This memo sets out a search for the strain along [11-20] under uniaxial stress giving Ag2O (CdI2 type) a Fermi velocity of 3.61 ×10⁵ m/s within 0.01 ×10⁵ m/s, using PBE+D4 calculations in the unnamed code. Calculations can only be run at the following settings: -2, -1, 0, +1 and +2 %.

We began at 0 %, which gives 3.67 ×10⁵ m/s. This is too high, and a single run does not show which way to go, so a second run was made at -2 %. It gives 3.61 ×10⁵ m/s. The result is within tolerance of the target of 3.61 ×10⁵ m/s, and the search closes here.